The aim is to find, among 10 crystals of three elements, one with a formation energy of -2.06 eV/atom, to within 0.10 eV/atom. Candidates are calculated one after another with PBE+U, using VASP 6.6.1. We already have the mean atomic mass for all candidates, as listed here.

```
candidate          mean atomic mass (u)
Eu2Ni12P7 (P-6)                   58.34
CaV3O6 (R3m)                      28.89
Fe2B2O5 (P-1)                     23.70
GdCr6Sn6 (Cmmm)                   90.88
Fe2CoF9 (P-3m1)                   28.47
EuOs12C6 (R-3m)                  131.94
V3Sn2O9 (Cc)                      38.16
Eu3Au3Sb4 (I-43d)                153.38
V2FeF9 (P-3m1)                    27.39
MgMn5O8 (C2)                      30.50
```

Earlier results for crystals of three elements show that those with a higher mean atomic mass mostly have a higher formation energy. This guides the choice of the next candidate. We start with Fe2B2O5. Its formation energy comes out as -2.29 eV/atom. The value falls short, so the next choice is MgMn5O8, with a higher mean atomic mass of 30.50 u. It comes out at -2.20 eV/atom. Below the target. Next is V3Sn2O9, with a mean atomic mass of 38.16 u, which is higher. The calculation gives -2.17 eV/atom. Since the value lies below the target, we take Eu2Ni12P7, whose mean atomic mass is higher at 58.34 u. Its result is -0.66 eV/atom. After four runs, the search ends without a match. The results so far, together with the rule that guided the search, place the wanted mean atomic mass between 38.16 u and 58.34 u, but none of the untried candidates falls in that range. The closest result was that of V3Sn2O9, at -2.17 eV/atom.